We search 10 films that contain tellurium for an electron affinity of 4.3 eV, within 0.1 eV, calculating one candidate at a time with PBEsol in Quantum ESPRESSO.

The following table gives each candidate with its band gap, taken from earlier calculations.

| candidate | crystal structure | film | band gap (eV) |
|---|---|---|---|
| Hg3Te2Se(11-20) | P3m1 | 6.8 Å | 0.673 |
| Mg5TeS4(11-20) | R-3m | 3.8 Å | 1.827 |
| Zn4HgTe5(11-20) | R3m | 4.4 Å | 1.959 |
| MgZnTe2(11-20) | R3m | 8.8 Å | 2.092 |
| BaHfTe3(100) | Pnma | 12.0 Å | 0.607 |
| Zn5TeS4(100) | I-4m2 | 7.8 Å | 1.403 |
| Pb3TeSe2(110) | I4/mmm | 12.5 Å | 0.705 |
| LaTeF(100) | P4/nmm | 6.4 Å | 0.862 |
| Hg3Te2S(11-20) | P3m1 | 6.7 Å | 0.728 |
| Zn5TeSe2S2(100) | Imm2 | 6.0 Å | 1.407 |

For films that contain tellurium, earlier results indicate that the electron affinity is mostly smaller where the band gap is larger. The choice of candidates follows this.

A first calculation for Pb3TeSe2(110) gives 3.7 eV.

This is too low, so a crystal with a smaller band gap is next: BaHfTe3(100), with a band gap of 0.607 eV. It gives 4.5 eV.

From a straight line through the two latest results, the target corresponds to a band gap of roughly 0.631 eV. Among the remaining crystals, Hg3Te2Se(11-20) (0.673 eV) is closest. Its result is 4.3 eV.

This crystal meets the target of 4.3 eV within the tolerance, and the search stops.